Al3Pt2 (P-3m1): finding the pressure for a given lattice parameter a

Task: determine the pressure for which the lattice parameter a of Al3Pt2 (P-3m1) equals 4.1580 Å to within 0.0050 Å, using MEAM calculations in LAMMPS. The available settings are 0, 5, 10 and 15 GPa. Runs cannot be performed anywhere else.

Run 1 at 0 GPa: 4.2602 Å. The value so far is too high. Since pressure usually shortens the lattice parameters, the next setting to try is 5 GPa, which gives 4.2205 Å. A straight line through the two latest results meets the target near 12.9 GPa, so the next run is at 15 GPa: 4.1548 Å. The result agrees with the target of 4.1580 Å within the tolerance, so no further runs are needed.